The question here is at which biaxial strain in the (0001) plane the density of W2TeSeS2 (P3m1) reaches 9.15 g/cm³, within 0.02 g/cm³. It is answered with MACE-MPA-0+D3(BJ) calculations in MACE. For this question the available runs cover -3, -2, -1 and 0 % only.

The opening run is made at 0 % and comes out at 8.74 g/cm³. So far the result is too low. It is known that stretching a crystal usually lowers its density, so -1 % is the natural next step, and it gives 8.88 g/cm³.

Taking a straight line through the previous two runs, the target falls at about -2.9 %, and the closest setting that can be used, -3 %, produces 9.14 g/cm³. This result lies within the tolerance, and the search ends.